One of 13 crystals of space group C2/m is to be found whose band gap is 1.020 eV, to within 0.200 eV. HSEsol calculations in VASP treat one candidate at a time. The crystal structures were relaxed beforehand with r2SCAN.

Each candidate's mean atomic mass, known in advance, is given below.

```
candidate     mean atomic mass (u)
W2SiGeO8                        50
Y4HfTi2SnO14                    44
Si7Ge                           34
Sn8TeSe7                       102
Ge3Te2Se                        92
Mg3Te2S                         60
Y5Al3N8                         40
V3MoSe8                         73
NaN3                            16
Pb3Te2Se                       159
Sn3Te2Se                       115
MgV2O6                          25
TaAsP                           96
```

In earlier results for crystals of space group C2/m, mean atomic masses and band gaps mostly move in opposite directions. A higher mean atomic mass thus suggests a smaller band gap.

For Ge3Te2Se, the first candidate, the band gap is 0.508 eV. Too low, so next a crystal with a lower mean atomic mass: Mg3Te2S, at 60 u. It gives 1.093 eV. This crystal meets the target 1.020 eV, and the search ends.